**Films with (11-20) faces that contain nitrogen: finding a match for a target band gap**

The question is which of 10 films with (11-20) faces that contain nitrogen reaches a band gap of 0.77 eV, give or take 0.08 eV. Each candidate gets its own r2SCAN calculation in VASP 6.6.1.

Here is the mean nearest-neighbour distance of each candidate, from earlier calculations:

| candidate | crystal structure | film | mean nearest-neighbour distance (Å) |
|---|---|---|---|
| ScAlN2(11-20) | P3m1 | 5.0 Å | 1.89 |
| WMoN2(11-20) | P-6m2 | 5.7 Å | 2.09 |
| SrZn2N2(11-20) | P-3m1 | 7.1 Å | 2.14 |
| Hf2CN(11-20) | R-3m | 6.4 Å | 2.13 |
| TaMoCN(11-20) | P-6m2 | 5.8 Å | 2.05 |
| AlGaPN(11-20) | P3m1 | 8.7 Å | 2.00 |
| ScBN2(11-20) | P3m1 | 6.1 Å | 1.61 |
| GaBN2(11-20) | P3m1 | 4.3 Å | 1.58 |
| Ga2PN(11-20) | R3m | 5.3 Å | 2.01 |
| ScCu2IN2(11-20) | P-6m2 | 4.8 Å | 2.06 |

Earlier results for films with (11-20) faces that contain nitrogen show that those with a larger mean nearest-neighbour distance mostly have a smaller band gap. We can use that to guide the choice.

We begin with Ga2PN(11-20) and get a band gap of 0.95 eV. Since the result is above the target, we pick ScCu2IN2(11-20) with its larger mean nearest-neighbour distance of 2.06 Å. That gives 0.00 eV. Since the result is below the target, we pick TaMoCN(11-20) with its smaller mean nearest-neighbour distance of 2.05 Å. That gives 0.00 eV. So here's where we ended up after three runs. Going by the results and the rule we searched with, the crystal we want should have a mean nearest-neighbour distance between 2.01 Å and 2.05 Å. None of the candidates we haven't tried falls in that window, though. The closest we got was Ga2PN(11-20), at 0.95 eV.